Finding a wanted maximum zone-centre phonon frequency without LO shift among crystals that contain arsenic

We search 13 crystals that contain arsenic for a maximum zone-centre phonon frequency without LO shift of 270 cm⁻¹ within 20 cm⁻¹, computing one candidate at a time with PBEsol in the unnamed code. Earlier calculations give the bulk modulus for every candidate. We collect these values in the following table.

```
candidate	bulk modulus (GPa)
GaIn6As7 (R3)	57.2
Al3AsN2 (I-4m2)	135.1
AlIn2AsP2 (Cm)	68.8
In3AsN2 (I-4m2)	97.4
Al2SbAs (P4/mmm)	75.4
GaIn2AsP2 (Cm)	67.4
TiVAs (P4/nmm)	131.8
B4AsP3 (R3m)	161.7
Ga6SbAsP4 (C222)	75.0
In2BAsP2 (Cm)	79.9
Al4AsP3 (R3m)	83.0
Ga2In5As7 (R3m)	58.1
Al6SbAsP4 (C222)	77.3
```

The choice follows a trend from earlier results for crystals that contain arsenic. Where the bulk modulus is higher, the maximum zone-centre phonon frequency without LO shift is mostly higher as well. The first candidate is GaIn2AsP2, and its maximum zone-centre phonon frequency without LO shift comes out as 349 cm⁻¹. Since the value exceeds the target, GaIn6As7 comes next, with a lower bulk modulus of 57.2 GPa. It gives 238 cm⁻¹. A straight line through the last two results puts the target at a bulk modulus of about 60.1 GPa. Of the candidates left, Ga2In5As7 comes nearest with 58.1 GPa, and it gives 251 cm⁻¹. The value is close enough to 270 cm⁻¹, so this crystal is the answer.